## Target density of Sn2TeSeS2 (P3m1) and the corresponding biaxial strain in the (0001) plane

For Sn2TeSeS2 (P3m1), the biaxial strain in the (0001) plane that brings the density to 5.65 g/cm³ within 0.01 g/cm³ was sought through calculations with LDA in SIESTA. Calculations can be performed only at the following settings: -2, -1, 0, +1 and +2 %.

Initially, a value of 5.67 g/cm³ was obtained at 0 %. The result up to this point was too high. This, together with the fact that stretching a crystal usually lowers its density, led to +2 % being calculated next, and 5.58 g/cm³ was obtained. As the target is bracketed by 0 % and +2 %, the next calculation was carried out at +1 %, which gave 5.62 g/cm³. Between 0 % and +1 %, two neighbouring settings, the target of 5.65 g/cm³ is passed, but neither result lies within the tolerance. The nearer one belongs to 0 % and amounts to 5.67 g/cm³. On a straight line between the two, the target would be reached at about +0.4 %.